Matching a desired mean nearest-neighbour distance across crystals of space group Pm

Calculations with VASP at the PBE level were carried out candidate by candidate to find which of 13 crystals of space group Pm has a mean nearest-neighbour distance of 1.9638 Å within 0.0300 Å.

The following table lists the mean atomic mass, already known, for each of the candidates.

| candidate | mean atomic mass (u) |
|---|---|
| Ni2PtRuSi4 | 65.73 |
| Ni7PtSi3Ge | 63.57 |
| AgB3P3 | 33.32 |
| AlGa6InN8 | 42.01 |
| CoPtIr2Si4 | 93.85 |
| MgZn2CdSe4 | 72.92 |
| In4As2PN | 81.76 |
| CoPd5SiGe2 | 84.93 |
| Ta2PtWSi4 | 106.64 |
| Ge3SnTe2Se2 | 93.72 |
| SiSnC | 52.94 |
| Si2Ge3SnN8 | 36.06 |
| ZnCd5Se5S | 87.86 |

Earlier results for crystals of space group Pm show that those with a higher mean atomic mass mostly have a larger mean nearest-neighbour distance. This guides the choice among the candidates.

We began with Ge3SnTe2Se2, whose mean nearest-neighbour distance comes out as 2.7650 Å.

As the result is too high, AgB3P3 was taken next because of its lower mean atomic mass, 33.32 u, and it gives 1.8482 Å.

A linear estimate from the last two results places the target near a mean atomic mass of 40.94 u. The closest remaining candidate is AlGa6InN8, with 42.01 u. It gives 1.9594 Å.

This crystal is therefore the one that was looked for, and the search ends after three runs.